Among 9 crystals of space group Fd-3m that contain oxygen, we look for a lattice parameter a of 10.49 Å, within 0.05 Å. One candidate at a time, MACE-MPA-0 calculations in MACE 0.3.16 give the lattice parameter a. For each candidate we already know the mean atomic mass, as listed below.

| candidate | mean atomic mass (u) |
|---|---|
| CsAlO2 | 47.97 |
| NaTaO3 | 50.39 |
| Y2Ru2O7 | 44.72 |
| Ta2Pb2O7 | 80.75 |
| Hg2Os2O7 | 81.24 |
| CsS2O6 | 32.56 |
| CsSe2O6 | 42.98 |
| Y2Hf2O7 | 58.80 |
| Ga2Ge2O7 | 36.06 |

Earlier results for crystals of space group Fd-3m that contain oxygen suggest a rule of thumb. If the mean atomic mass is higher, the lattice parameter a is mostly larger as well, and this steers the search. We start with CsS2O6, which gives 9.38 Å. We need a higher result, so we take Y2Hf2O7, with a higher mean atomic mass of 58.80 u. The calculation gives 10.52 Å. That makes this crystal the one we want, and we stop here.